From 12 crystals of two elements, a crystal is to be identified whose density of states near the Fermi level is 0.275 states/eV per atom, within 0.040 states/eV per atom. The density of states near the Fermi level is obtained one candidate at a time from PBE+D2 calculations in Quantum ESPRESSO 7.5. The crystal structures had been relaxed with PBEsol before these calculations. For each candidate, the already known mean atomic mass is listed below.

```
candidate	mean atomic mass (u)
CoCu2 (CdI2 type)	62.01
NbZn3 (Cu3Au type)	72.26
CuO (P4_2/mmc)	39.77
V2O5 (I4/mmm)	25.98
Al4Co (I4/m)	33.37
FeCo2 (P-3m1)	57.90
CrNi4 (I4/m)	57.35
CoRu7 (Im-3m)	95.80
NbN (NiAs type)	53.46
Al4Ni (I4/m)	33.32
MnNi3 (Cu3Au type)	57.75
NiSi (Pnma)	43.39
```

Earlier results for crystals of two elements show that those with a higher mean atomic mass mostly have a higher density of states near the Fermi level. This guides the choice of candidates.

The search begins with NbZn3. Its density of states near the Fermi level is calculated to be 0.341 states/eV per atom.

As the value exceeds the target, the next candidate should have a lower mean atomic mass. This is CoCu2, at 62.01 u, which gives 0.765 states/eV per atom.

The result for CoCu2 moved away from the target, contrary to the rule of thumb. The mean atomic mass is therefore not all that determines the result. The search continues. Since the value is too high, a candidate with a lower mean atomic mass is chosen, namely CuO (39.77 u). The calculation gives 0.551 states/eV per atom.

The value is too high. Taking Al4Ni next, whose mean atomic mass is 33.32 u and thus lower, gives 0.401 states/eV per atom.

The last two results suggest, by a linear estimate, a mean atomic mass of about 27.90 u. V2O5 is closest among those left, at 25.98 u. It yields 0.294 states/eV per atom.

The search is thus complete: this crystal meets the requirement within the tolerance.